**Searching crystals that contain molybdenum for a chosen longitudinal speed of sound**

To find which of 12 crystals that contain molybdenum reached a longitudinal speed of sound of 4.5 km/s, within 0.2 km/s, candidates were calculated singly with MACE-MPA-0 in MACE. For each candidate, the volume per atom was known from previous calculations. These values are collected in the following table.

```
candidate	structure	volume per atom (Å³)
WMo2Si5Ge	Cm	13.82
HfMo2N3	P-6m2	10.73
TiMo3N4	P-3m1	9.94
NiMo3	P2/m	14.54
V3Mo	Cmcm	13.96
NbWMo2	P4/mmm	16.44
CsScWMoO8	P3m1	21.68
NiMoGe	I4mm	13.22
Ti2Mo2CN	I-4m2	13.06
WMo2Si6	C222	13.44
NbMoN	P3m1	12.68
YTaW3Mo	R3m	18.58
```

Previous calculations on crystals that contain molybdenum had shown a tendency for the longitudinal speed of sound to be lower when the volume per atom was larger. That tendency guided which candidate came next.

NiMoGe was calculated first. Its longitudinal speed of sound came to 4.8 km/s. The value was too high, pointing to a larger volume per atom. The next candidate, WMo2Si5Ge with 13.82 Å³, gave 7.8 km/s. Contrary to the rule of thumb, WMo2Si5Ge took the value further from the target. The volume per atom alone did not decide the outcome, and the search continued. Since the value was above the target, CsScWMoO8 was tried next, with a larger volume per atom of 21.68 Å³. The result was 3.4 km/s. A linear estimate from the last two results pointed to a volume per atom of roughly 19.71 Å³. The closest candidate left was YTaW3Mo (18.58 Å³), which gave 4.6 km/s. With that result, the search had found its crystal after four runs.